The aim is to determine at which biaxial strain in the (010) plane the strain normal to the plane of PtIrSiGe (Pm) reaches −0.7 %, within 0.2 %. This is addressed with calculations at the PBEsol level in VASP. Calculations are available only at -1.5, -0.75, +0.75 and +1.5 %.

The search begins at −0.75 %, where the result is 0.8 %. So far the result is too high. It is known that a crystal that is stretched in a plane usually gets thinner across it. The search therefore moves to +1.5 %, and the result there is −1.7 %. The last two results, joined by a straight line, point to about +0.60 %. The nearest available setting is used, at +0.75 %, and gives −0.8 %. This lies within the tolerance, and no further runs are required.